For InGe2SbTe5 (P3m1), what biaxial strain in the (0001) plane gives a volume per atom of 29.25 Å³ within 0.05 Å³? Calculations with r2SCAN+rVV10, done in the unnamed plane-wave code, will tell us. The calculations can only be run at the following settings: -2.4, -1.2, 0, +1.2 and +2.4 %.

To start, we try +2.4 %, which gives 29.98 Å³. The result so far is too high. Since stretching a crystal usually gives it more volume, the next setting should lie on the side that corrects this, so we ran +1.2 %, which gave 29.74 Å³.

Assuming the result changes linearly through the last two runs, the target lies at about −1.2 %. Using the nearest possible setting, −1.2 %, we obtain 29.27 Å³. That is close enough to the target of 29.25 Å³, and no further runs were needed. In total the search took three runs.